At what biaxial strain in the (0001) plane does the density of MgMn6Sn6 (P6/mmm) come to 7.98 g/cm³, within 0.02 g/cm³? To answer this, we ran calculations with PBEsol in VASP at a sequence of settings. The set of settings we were able to run comprises -1, 0, +1 and +2 % and nothing else.

The first run, at 0 %, gave 8.09 g/cm³.

Since stretching a crystal usually lowers its density, and the value found so far was too high, the search shifted to +2 %, where the result was 7.85 g/cm³.

The last two runs, joined by a straight line, point to about +0.9 %. At +1 %, the nearest setting we could use, the calculation gave 7.97 g/cm³.

This lies within the tolerance, so the search ended here after three runs.